This search runs through 8 crystals that contain tantalum, one PET-OMat-S calculation in UPET at a time, until a Young's modulus of 199.05 GPa, within 6.00 GPa, turns up.

Each candidate's formation energy comes from earlier calculations and appears in the table below.

| candidate | formation energy (eV/atom) |
|---|---|
| TaCrN2 (P4/mmm) | −0.735 |
| Ta2Nb2CrN5 (P-6m2) | −0.996 |
| Ta4CN (P-3) | −0.786 |
| Hf2TaSiC2 (P3m1) | −0.813 |
| Ta2WMoSi8 (Cmm2) | −0.397 |
| Ta2GaC (R3m) | −0.539 |
| TaSi2Ge2C (Imm2) | 0.290 |
| TaVFe2 (P4/mmm) | −0.140 |

Earlier results for crystals that contain tantalum show that those with a higher formation energy mostly have a lower Young's modulus. This trend guides the choice of candidates.

First up is Hf2TaSiC2, yielding 304.18 GPa. Since the value lies above the target, we choose Ta2WMoSi8 for its higher formation energy, −0.397 eV/atom. Its result is 340.31 GPa. Against expectation, Ta2WMoSi8 takes the result further from the target. The formation energy clearly does not settle everything, and the search goes on. To bring the value down, we try TaSi2Ge2C, with a formation energy of 0.290 eV/atom, which is higher. It returns 96.28 GPa. A linear estimate from the last two results points to a formation energy near 0.001 eV/atom. The closest candidate left is TaVFe2, at −0.140 eV/atom, which yields 200.76 GPa. With that, the search finds its crystal and ends.